## Which of the crystals that contain strontium has the wanted linear thermal expansion coefficient at 300 K?

Which of 12 crystals that contain strontium has a linear thermal expansion coefficient at 300 K of 18.68 ×10⁻⁶/K, within 0.30 ×10⁻⁶/K? The linear thermal expansion coefficient at 300 K is calculated with PET-OMAD-S in UPET, one candidate at a time. Known from earlier calculations, the shear modulus of each candidate is given in the following table.

```
candidate          shear modulus (GPa)
SrCo2Si2 (I4/mmm)                69.50
SrPd (Cmcm)                      19.87
Sr3CaS4 (Pm-3m)                  33.83
Sr2IN (R-3m)                     26.35
SrCa3Se4 (Pm-3m)                 31.11
Ba3SrBr2N2 (Pm)                  20.38
NaSrP (P-62m)                    28.36
BaSrAl8 (Cmmm)                   20.20
BaSr3Br2N2 (Pm)                  25.66
SrFe2P2 (I4/mmm)                 57.56
BaSrCu4O4 (I-4m2)                24.39
SrBr2 (fluorite)                 10.81
```

To pick the next candidate, we use a trend seen in earlier results for crystals that contain strontium: a higher shear modulus mostly comes with a smaller linear thermal expansion coefficient at 300 K.

As a first candidate, Sr3CaS4 gives 14.70 ×10⁻⁶/K.

Too low. A lower shear modulus is needed, so BaSrAl8 (20.20 GPa) is next, giving 19.25 ×10⁻⁶/K.

Taking a straight line through the last two points, the target falls at a shear modulus of about 21.91 GPa. Nearest among the rest is Ba3SrBr2N2 at 20.38 GPa, giving 18.53 ×10⁻⁶/K.

That is within the tolerance, so this crystal is the answer, found after three runs.